Target for this search: a formation energy of −0.5523 eV/atom, within 0.0700 eV/atom, among 13 crystals that contain aluminium. Candidates are calculated in turn with SevenNet-l3i5 in SevenNet 0.13.0. Earlier calculations already provide volume per atom for all candidates, summarised in this table.

```
candidate      structure  volume per atom (Å³)
AlCuO2               R3m                 11.67
TiAl                R-3m                 16.66
Sc3AlCu2O8          R-3m                 11.54
Al8CoNiRh2Ru4       Cmmm                 13.34
AlAuO2              R-3m                 11.19
Al2SnPbO6            R32                 10.97
ScHf4AlN2          P-6m2                 16.53
SrAl2SnO6         P4/mmm                 10.72
Zn2AlInP2S2          R3m                 22.08
Sc3AlGa4O12           R3                 10.57
Zr3Al3PdIr2        P-62m                 17.64
TiAl3N4            Pm-3m                  8.88
Ti3AlN2         P6_3/mmc                 11.99
```

Guiding the choice is a rule from earlier results for crystals that contain aluminium: a larger volume per atom mostly comes with a higher formation energy. Starting with SrAl2SnO6, the calculation gives −2.2550 eV/atom. Too low. Next is Zr3Al3PdIr2, whose volume per atom of 17.64 Å³ is larger, with a result of −0.9005 eV/atom. Since the result is too low, Zn2AlInP2S2 is chosen next for its larger volume per atom of 22.08 Å³, and it gives −0.5914 eV/atom. This crystal is the one that was looked for, and the search ends here.